Target for SbSeI (Pnma): a lattice parameter b of 4.0470 Å, within 0.0030 Å. I vary the share of Se replaced by S and calculate each setting with SevenNet-0+D3(BJ) in SevenNet. The settings available to me are 0, 25, 50, 75 and 100 %, and no others.

Run 1, at 0 %, gives 4.0950 Å. Result of the first run too high, and that run used the extreme setting at its end of the range. So I can only move one way. 50 % gives 4.0696 Å. Taking the last two points as a straight line puts the target at roughly 94 %, so I go to 100 %, the nearest setting. It gives 4.0449 Å. That is inside the tolerance, and I need no further runs.